Selection by change in volume per atom within point defects in crystals that contain tungsten

This section reports on a search among 8 point defects in crystals that contain tungsten for one with a change in volume per atom of 0.97 %, with a tolerance of 0.06 %. Each candidate is calculated in turn with PBE+D3(BJ) in GPAW. Earlier calculations give the following values of the distance to the site's neighbours for the candidates.

```
candidate,crystal structure,defect,mean distance to neighbours (Å)
TaW3S8,P-6m2,4.17% Sb,2.791
WMo3S8,P-6m2,"Re-doped, cell of 48 atoms",2.392
WMoSeS3,P3m1,8.33% P,2.427
WMoTe2Se2,P3m1,"Bi-doped, cell of 24 atoms",2.865
W2Mo2Se3S5,P3m1,11.1% I,2.779
WMoTeSe3,P3m1,"Ta-doped, cell of 24 atoms",2.572
W2Mo2SeS7,P3m1,25% V,2.399
W3MoSe3S5,P3m1,"Cl-doped, cell of 36 atoms",2.504
```

Among point defects in crystals that contain tungsten, earlier results indicate that a larger distance to the site's neighbours mostly goes with a larger change in volume per atom. The selection of candidates is guided accordingly.

The search started from W2Mo2SeS7 with 25% V, for which the calculated change in volume per atom is -0.49 %.

The last result is too low, so a crystal with a larger distance to the site's neighbours was taken next: TaW3S8 with 4.17% Sb, with a distance to the site's neighbours of 2.791 Å. It gave 0.95 %.

This crystal meets the requirement, and the search is accordingly closed.